At what pressure does the product of resistivity and mean free path of Ti (hcp) reach 10.302 ×10⁻¹⁶ Ω m², within 0.050 ×10⁻¹⁶ Ω m²? This is determined by calculations with PBEsol in Quantum ESPRESSO 7.5. Runs can be carried out at the following settings only: 0, 4, 8, 12 and 16 GPa.

The initial run at 0 GPa gives a value of 11.332 ×10⁻¹⁶ Ω m². Since the first run was made at an extreme setting and returned a value that was too high, the search can continue in one direction only. The next run used 4 GPa and gave 11.072 ×10⁻¹⁶ Ω m². From a straight line through the last two points, about 15.8 GPa is expected to meet the target. The nearest setting is 16 GPa, and it gives 10.300 ×10⁻¹⁶ Ω m². The target is 10.302 ×10⁻¹⁶ Ω m², and this result falls within the tolerance. The search ends after three runs.